To find the pressure that gives ScAlO3 (R32) a lattice parameter c of 13.613 Å (within 0.008 Å), we ran a series of rigid-ion Morse calculations in LAMMPS 22 Jul 2025. Keep in mind that the calculations are available at 0, 2, 4 and 8 GPa and at no other settings.

A first calculation at 0 GPa returns 13.695 Å. At this point the result is too high. It is known that pressure usually shortens the lattice parameters. Following that, the next run uses 2 GPa, and the value there is 13.653 Å. Drawing a straight line through the last two results, the target falls at about 3.9 GPa. The nearest setting we can use is 4 GPa. It gives 13.612 Å. That result is close enough to the target, and the search ends.